Volume per atom of MnCO3 (R-3c) as a function of strain along [0001] under uniaxial stress

The aim is the strain along [0001] under uniaxial stress giving MnCO3 (R-3c) a volume per atom of 9.90 Å³, within 0.01 Å³, found by PBEsol calculations in VASP 6.6.1. Values exist only at -2, -1, 0, +1 and +2 %, with no intermediate settings.

A first calculation at 0 % yields 10.00 Å³. The value so far is too high. Since stretching a crystal usually gives it more volume, the next run uses -2 %, which gives 9.90 Å³. This is within the tolerance of the target, and the search ends.